I tried to determine the pressure at which B2PN (Cmm2) reaches a lattice parameter a of 2.800 Å, allowing a deviation of 0.001 Å. All runs were done with PBE+D3(BJ) in Quantum ESPRESSO 7.5. Runs were possible only at 0, 1.5, 3, 4.5 and 6 GPa, so I had to choose from these values.

My first run, at 4.5 GPa, gave 2.805 Å.

The value so far was too high. Since pressure usually shortens the lattice parameters, I moved to 6 GPa, which gave 2.800 Å.

That is close enough to the target of 2.800 Å, and the search ended after two runs.